This section searches for the share of Te replaced by S that gives Cd4Te3Se (Amm2) a longitudinal speed of sound of 3.316 km/s, with a tolerance of 0.040 km/s. All runs use r2SCAN, as implemented in GPAW. Calculations are available only at 0, 33.3, 66.7 and 100 %.

The first run, at 66.7 %, gives 3.720 km/s. The value is above the target. Since a single run gives no direction, a second run follows at 100 %, with 4.020 km/s. A linear estimate from the last two runs places the target near 22 %. The closest setting that can be run is 33.3 %, and it gives 3.472 km/s. A straight line through the last two runs reaches the target at about 14 %. The nearest available setting is 0 %, which gives 3.302 km/s. The target value 3.316 km/s is reached within the tolerance, which ends the search.